At what volume per atom does the pressure of V (diamond) reach 3.6 GPa, to within 0.5 GPa? This question is addressed here by calculations with PBEsol in VASP. The set of settings at which calculations were possible is limited to 6.991, 16.603, 16.847 and 17.554 Å³.

A first run is made at 17.554 Å³, giving 0.6 GPa. The search has so far produced a value that is too low. As a smaller volume means a higher pressure, the next run is made at 16.603 Å³, which returns 5.0 GPa. A straight line through the last two results reaches the target at about 16.91 Å³. The nearest available setting is 16.847 Å³, which gives 3.7 GPa. This lies within the tolerance around the target of 3.6 GPa, and the search ends after three runs.